Calculations with MACE-MPA-0 in MACE 0.3.16 are made for one candidate at a time, to find which of 12 crystals that contain cadmium has a Debye temperature of 198 K within 7 K. The table below lists the volume per atom of the candidates as known from earlier calculations.

| candidate | volume per atom (Å³) |
|---|---|
| MgCdO2 (R3m) | 14.5 |
| CdGeN2 (I-42d) | 13.5 |
| CdCu2SnO4 (C2/m) | 14.7 |
| Mn2CdReGe2 (Cccm) | 17.4 |
| CdHgTeSe (P3m1) | 33.6 |
| Cd4S3O (Pm-3m) | 19.0 |
| MgCdSeS (Pmm2) | 26.7 |
| ZnCdTe2 (I-42d) | 33.1 |
| Zn2CdCoO4 (Pm) | 13.4 |
| MnCd2Cu (P4/mmm) | 17.2 |
| Mg2Cd6Se5S3 (Cm) | 28.0 |
| Cd2SnO4 (Imma) | 14.6 |

It is known from earlier results for crystals that contain cadmium that the Debye temperature is mostly lower when the volume per atom is larger. The search is directed accordingly. For ZnCdTe2, taken first, the Debye temperature is found to be 178 K. This is too low, so a crystal with a smaller volume per atom is taken next: Mg2Cd6Se5S3, with 28.0 Å³. It gives 198 K. This crystal matches the target of 198 K, and the search is stopped.